Target: a volume per atom of 12.27 Å³ for ScS (rock salt), to within 0.40 Å³. Variable: share of S replaced by N. Calculations: PBE, VASP 6.6.1. Calculations are available only at 0, 33.3, 66.7 and 100 %.

The first run, at 33.3 %, gives 15.70 Å³.

This is too high. The direction of the dependence is not yet known, so a second run is made at 0 %. It gives 17.80 Å³.

By a linear estimate from the two latest runs, the target lies at about 88 %. The run is made at 100 %, the nearest possible setting, and gives 11.53 Å³.

Since the results at 33.3 % and 100 % bracket the target, 66.7 % is tried next and gives 13.60 Å³.

Neither 66.7 % nor 100 % gives a result within the tolerance, although the target 12.27 Å³ lies between their results and no setting lies between them. The better of the two is 100 %, at 11.53 Å³. The linear estimate for the target is about 88 %.